Using PET-MAD-S 1.6 in UPET, we went through 15 crystals of space group F-43m one candidate at a time, looking for one with a mean nearest-neighbour distance of 1.8400 Å, within 0.0400 Å.

The mean atomic mass of each candidate is already available, as the following table shows.

| candidate | mean atomic mass (u) |
|---|---|
| LuYCuOs | 129 |
| SnTeS | 93 |
| Li2InPd | 59 |
| Cu2S | 53 |
| InBSeF4 | 40 |
| Zn4SeO7 | 38 |
| Li2AgSb | 61 |
| Zn4TeO7 | 42 |
| BaSrNiAsO6 | 45 |
| Ag2HgSn | 134 |
| Zn4SO7 | 34 |
| K2ScBO4 | 25 |
| NaLuRhSb | 106 |
| Li2GaPd | 48 |
| Li2ZnGe | 38 |

In earlier results for crystals of space group F-43m, candidates with a higher mean atomic mass mostly also had a larger mean nearest-neighbour distance, so we let the mean atomic mass steer the search.

1. The search starts with Zn4SO7, which gives 1.7658 Å.
2. This is too low, so we turn to a crystal with a higher mean atomic mass: InBSeF4, whose mean atomic mass is 40 u. It gives 1.8553 Å.

This meets the target of 1.8400 Å within the tolerance, so the search ends with this crystal.